Goal of this workflow: among 8 crystals with the spinel structure that contain oxygen, find one whose minimum direct gap is within 0.100 eV of 4.216 eV. The candidates are calculated one at a time in Quantum ESPRESSO at the LDA level. The following table gives the mean atomic mass of each candidate, known before the search starts.

| candidate | mean atomic mass (u) |
|---|---|
| ZnGa2O4 | 38.40 |
| Mg2TiO4 | 22.92 |
| ZnIn2O4 | 51.29 |
| Sc2ZnO4 | 31.33 |
| MnCo2O4 | 33.83 |
| Na2MoO4 | 29.42 |
| ZnAl2O4 | 26.19 |
| MgGa2O4 | 32.54 |

Earlier results for crystals with the spinel structure that contain oxygen show that those with a higher mean atomic mass mostly have a smaller minimum direct gap. This guides which candidate to try next. We start with Mg2TiO4, which gives 4.593 eV. Above target. Going to a higher mean atomic mass, we calculate ZnAl2O4 (26.19 u) and get 4.214 eV. This crystal meets the target within the tolerance. The search took two runs in total.